# Finding the biaxial strain in the (001) plane that gives Sn4TeSeS2 (Pm) a target in-plane stress

Here I determine, with rVV10 calculations in the unnamed code, the biaxial strain in the (001) plane at which Sn4TeSeS2 (Pm) has an in-plane stress of -1.94 GPa within 0.20 GPa. I can give results for -2.4, -1.2, +1.2 and +2.4 % only, since these are the settings at which runs are possible.

The run at +2.4 % comes first and gives 1.31 GPa. The value so far is too high. Since more stretching needs more tensile stress, I moved to +1.2 %, which gave 0.72 GPa.

Still short of the target, though on the right track, I continue to -1.2 % and obtain -0.89 GPa. From a straight line through the last two points, the target should lie at about -2.8 %. The closest setting I can use is -2.4 %, and it gives -1.94 GPa. That is close enough to the target of -1.94 GPa, and the search ends here.

All runs mentioned so far are summarized below, in the order they were done.

```
strain (%)  in-plane stress (GPa)
2.4                          1.31
1.2                          0.72
-1.2                        -0.89
-2.4                        -1.94
```